Finding a crystal with a target minimum direct gap among crystals that contain silicon

The task is to find which of 11 crystals that contain silicon reaches a minimum direct gap of 0.86 eV ±0.10 eV. Candidates are run one by one with optB88-vdW in SIESTA. Relaxation was done separately, with PBEsol.

Known mean atomic mass of each candidate:

| candidate | mean atomic mass (u) |
|---|---|
| HfSiSn2O8 (P2/m) | 47.7 |
| Zr2HfSiO8 (I-42m) | 43.1 |
| MgZnSi2O6 (Cm) | 24.2 |
| Ge2SiN4 (R3m) | 32.8 |
| Sr4AlGa3Si4H4 (P3m1) | 43.9 |
| BaSi2 (Pnma) | 64.5 |
| ZnSiN2 (R3m) | 30.4 |
| CaLi2SiO4 (P3_121) | 18.3 |
| SiSeS (P1) | 46.4 |
| SiGeO4 (Cmmm) | 27.5 |
| LaNbSi2O8 (I-4m2) | 34.7 |

Earlier results for crystals that contain silicon show that a higher mean atomic mass mostly goes with a smaller minimum direct gap, which guides the choice here.

1. First up: Ge2SiN4, giving 1.90 eV.
2. Above the target. A higher mean atomic mass is tried with Zr2HfSiO8 (43.1 u), which gives 4.44 eV.
3. That went against the rule of thumb: Zr2HfSiO8 is further from the target, so more than the mean atomic mass matters. Since the value is too high, the next candidate is BaSi2, whose mean atomic mass is higher (64.5 u). Result: 0.81 eV.

This crystal fits, so the search stops.